The task is to find, among 12 crystals with the antifluorite structure, a crystal with a density of 4.18 g/cm³, within 0.20 g/cm³. Candidates are calculated one after another with PBEsol in VASP 6.6.1.

The mean atomic mass is already known for each candidate and is listed below.

```
candidate  mean atomic mass (u)
Cd2Si                        84
Cs2O                         94
Ag2Sn                       111
Fe2P                         48
Ti2Ru                        66
K2O                          31
Rb2O                         62
Na2O                         21
Ag2S                         83
Li2O                         10
Al2Cu                        39
Ir2P                        138
```

In earlier results for crystals with the antifluorite structure, the mean atomic mass and the density mostly rise together: a higher mean atomic mass goes with a higher density. This is used to select the next candidate.

Starting with Na2O, the density is found to be 2.44 g/cm³. Since the value lies below the target, Al2Cu follows, with its higher mean atomic mass of 39 u. It yields 4.15 g/cm³. This crystal is therefore the one that was sought, and the search ends here.